Which of 14 crystals that contain oxygen has a minimum direct gap of 3.74 eV, within 0.10 eV? Minimum direct gap is calculated for one candidate at a time with PBE in VASP.

The table lists the formation energy of every candidate, taken from earlier calculations.

```json
[
  {"candidate": "CsLaHf2O6", "structure": "P4/mmm", "formation energy (eV/atom)": -3.23},
  {"candidate": "RbTaO3", "structure": "R3m", "formation energy (eV/atom)": -2.58},
  {"candidate": "K3NaCr2O8", "structure": "P-3m1", "formation energy (eV/atom)": -2.03},
  {"candidate": "HfSi2SnO8", "structure": "Cmmm", "formation energy (eV/atom)": -2.45},
  {"candidate": "KAu3O2", "structure": "P-3m1", "formation energy (eV/atom)": -0.39},
  {"candidate": "La2YAlO6", "structure": "P-6m2", "formation energy (eV/atom)": -3.30},
  {"candidate": "Mn4HgO8", "structure": "C2/m", "formation energy (eV/atom)": -1.53},
  {"candidate": "BaSrCa2Ti4O12", "structure": "I4/mmm", "formation energy (eV/atom)": -3.11},
  {"candidate": "Na2BiSbO4", "structure": "C2", "formation energy (eV/atom)": -1.45},
  {"candidate": "LaScTa2O8", "structure": "I-4", "formation energy (eV/atom)": -3.14},
  {"candidate": "BaCaTi2O6", "structure": "I4mm", "formation energy (eV/atom)": -3.10},
  {"candidate": "TaBiP4O10", "structure": "Pc", "formation energy (eV/atom)": -1.71},
  {"candidate": "MgAlInO4", "structure": "R3m", "formation energy (eV/atom)": -2.41},
  {"candidate": "MgSn7O8", "structure": "R3m", "formation energy (eV/atom)": -1.15}
]
```

The choice of the next candidate follows a trend seen in earlier results for crystals that contain oxygen: a higher formation energy mostly comes with a smaller minimum direct gap.

First calculated: BaSrCa2Ti4O12, with a minimum direct gap of 1.85 eV. The value is too low. La2YAlO6, whose formation energy is lower at -3.30 eV/atom, is calculated next and gives 3.68 eV. The result matches 3.74 eV, so this crystal is the one sought. The search ends after two runs.